At which biaxial strain in the (110) plane does the density of TiCo3 (Cu3Au type) reach 8.101 g/cm³, within 0.030 g/cm³? This is answered by calculations with MEAM in LAMMPS 22 Jul 2025. Calculations are available only at the following settings: -3, -1.5, 0, +1.5 and +3 %.

Starting at 0 %, the result is 7.962 g/cm³. The value so far is too low. Since stretching a crystal usually lowers its density, the next run moves to -1.5 %, which gives 8.107 g/cm³. The result lies close enough to the target of 8.101 g/cm³, and the search stops after two runs.